The volume per atom of ZrTiS6 (Pm) depends on the share of S replaced by Se. We look for the setting that gives 23.1 Å³, within 0.2 Å³. Each run uses rVV10 in the unnamed code. We restrict the search to the settings we can compute, which are 0, 33.3, 50, 83.3 and 100 %.

At 0 % the calculation gives 20.3 Å³.

With the first run placed at the extreme end of the range and its result too low, the search could only move in one direction. 33.3 % was therefore tried next, giving 21.3 Å³.

We draw a straight line through the last two results. It hits the target near 93 %. We run at 100 %, the closest setting, and get 23.7 Å³.

The linear estimate from the last two runs is about 83 %. The nearest setting we can use is 83.3 %. The result is 23.1 Å³.

The result is within the tolerance, so no further run is needed.

Each run from the steps above has one row in the table. The rows follow the order of the runs.

```
share replaced (%)  volume per atom (Å³)
0                                   20.3
33.3                                21.3
100                                 23.7
83.3                                23.1
```